Which of 10 crystals that contain hafnium has a band gap of 3.635 eV, to within 0.100 eV? To answer this, the band gap is calculated with PBEsol in SIESTA for one candidate at a time. Prior to these calculations, all structures were relaxed with r2SCAN.

The following table lists the candidates together with their known mean atomic mass.

| candidate | structure | mean atomic mass (u) |
|---|---|---|
| Ba2HfNbO6 | Fm-3m | 64 |
| HfTiO | P2/m | 81 |
| HfSi2 | Cmcm | 78 |
| Y2HfO5 | Cmcm | 55 |
| ZrHfGe2O8 | Pm | 45 |
| Sr3Hf2O7 | I4/mmm | 61 |
| Hf5B4N | R-3m | 95 |
| Sr3ZrHf2O9 | P4/mmm | 57 |
| Sr3Hf2TiO9 | P4/mmm | 54 |
| Zr3Hf2CN4 | R-3m | 70 |

Previous results for crystals that contain hafnium indicate that the band gap is mostly smaller where the mean atomic mass is higher. This relation informs the selection.

Sr3Hf2TiO9 is calculated first and gives 1.833 eV. Being too low, this value points to a crystal with a lower mean atomic mass. ZrHfGe2O8, with 45 u, is calculated next and gives 3.690 eV. With this value, the crystal meets the target of 3.635 eV and the search is complete after two runs.